Which share of Al replaced by Li brings the density of states near the Fermi level of CaAl2 (cubic Laves) to 0.77 states/eV per atom, within 0.01 states/eV per atom? The answer is sought with PBEsol in VASP 6.6.1. Calculations are available only at the following settings: 0, 25, 62.5, 87.5 and 100 %.

At 87.5 %, the result is 0.72 states/eV per atom. This is too low, and one run does not show which way to go. A second run at 25 % gives 0.55 states/eV per atom. Reversing direction, the run at 100 % gives 0.77 states/eV per atom. This lies within the tolerance of the target, so the search ends after three runs.

The following table summarises each of these runs in the order in which they were made.

| share replaced (%) | DOS within 0.4 eV of the Fermi level (states/eV per atom) |
|---|---|
| 87.5 | 0.72 |
| 25 | 0.55 |
| 100 | 0.77 |